Finding the shear strain between [001] and [110] that gives a target band gap for Si3N4 (I-43d)

The aim is the shear strain between [001] and [110] at which Si3N4 (I-43d) has a band gap of 5.293 eV (tolerance 0.010 eV). Runs were done with HSE06@PBE in GPAW. Geometries come from an earlier relaxation with PBE. There are no runs outside 0, +1.12, +2.25 and +3.38 %, so intermediate settings cannot be checked.

Starting at 0 % gives 5.503 eV. Result of the first run is too high, and it was taken at the outermost setting. The search therefore continues on the only side left, with +1.12 %, giving 5.449 eV. From a linear estimate the target lies at about +4.4 %, so next is +3.38 %, the closest available. It gives 5.300 eV. This meets the target within the tolerance. Total: three runs.